To find the strain along [0001] under uniaxial stress at which Si8Ge3Sn (P3m1) has a mean nearest-neighbour distance of 2.4198 Å, within 0.0020 Å, a series of PBE calculations was run in VASP. Only the settings -2, -1, 0, +1 and +2 % were available for the runs.

We start at 0 %, where the calculation yields 2.4111 Å.

At this point the result is too low. It is known that stretching a crystal usually moves its atoms apart. This points the search toward +1 %, where the value is 2.4187 Å. This meets the target of 2.4198 Å within the tolerance, so the search stops after two runs.